# Search among point defects in crystals that contain aluminium for a crystal with a prescribed substitution energy

Calculations with VASP at the PBE level were carried out candidate by candidate to find which of 10 point defects in crystals that contain aluminium has a substitution energy of 2.172 eV within 0.100 eV.

Earlier calculations provide the change in volume per atom for every candidate, as summarized below.

| candidate | crystal structure | defect | change in volume (%) |
|---|---|---|---|
| Al3GaSb2As2 | Fmm2 | Ge-doped, cell of 32 atoms | 0.695 |
| TaNb3Al12 | Pmmm | Ti-doped, cell of 32 atoms | -0.031 |
| Al2AsP | P3m1 | Hg-doped, cell of 36 atoms | 1.058 |
| AlB2N3 | Imm2 | C-doped, cell of 30 atoms | 0.741 |
| Al3B2As3P2 | R3m | Si-doped, cell of 30 atoms | 0.452 |
| AlB2P3 | P3m1 | Si-doped, cell of 24 atoms | -1.759 |
| AlInO3 | R32 | Sc-doped, cell of 40 atoms | -0.673 |
| Al2SiO5 | Pnnm | Zn-doped, cell of 32 atoms | 1.909 |
| Al5CuWMo | P4/mmm | Pd-doped, cell of 32 atoms | 0.948 |
| Mg2Al3GaO8 | C2/m | Zn-doped, cell of 28 atoms | 0.588 |

In earlier results for point defects in crystals that contain aluminium, crystals with a larger change in volume per atom mostly had a higher substitution energy as well, which guides the selection here.

For the first candidate, Zn-doped Al2SiO5, the calculation gives 6.064 eV. As the result is too high, Si-doped Al3B2As3P2 was taken next because of its smaller change in volume per atom, 0.452 %, and it gives 2.181 eV. Since this lies within the tolerance, this crystal is the one that was looked for, and two runs were needed in all.